# Search over strain along [11-20] under uniaxial stress for a given uniaxial stress of Sc4InN5 (R-3m)

For Sc4InN5 (R-3m), we look for the strain along [11-20] under uniaxial stress at which the uniaxial stress equals -1.49 GPa within a tolerance of 0.40 GPa. The answer is found by running PET-OMAD-S calculations in UPET 0.3.1 at several settings. The settings available for runs are -1, -0.5, +0.5 and +1 %, and each run uses exactly one of them.

A first calculation at +0.5 % returns 1.75 GPa.
The result up to here was too high. Given that more stretching needs more tensile stress, the appropriate next setting was -0.5 %, and it gave -1.76 GPa.
This is within the tolerance of the target, so the search ended here after two runs.
An interpolation between the runs places the setting for exactly -1.49 GPa at about -0.423 %.